The aim is the pressure that brings the volume per atom of Sc3In2N5 (R-3m) to 11.618 Å³, within 0.020 Å³. Calculations with PET-OMat-S in UPET 0.3.1 answer this. Runs exist for 0, 2, 4 and 8 GPa and for no other setting.

We start at 0 GPa, which gives 12.125 Å³.

The result is too high. It is known that pressure lowers the volume per atom, which points to 2 GPa. The run at 2 GPa gives 11.991 Å³.

A straight line through the last two runs reaches the target at about 7.6 GPa. The nearest available setting, 8 GPa, gives 11.631 Å³.

This is within tolerance of the target, and the search ends.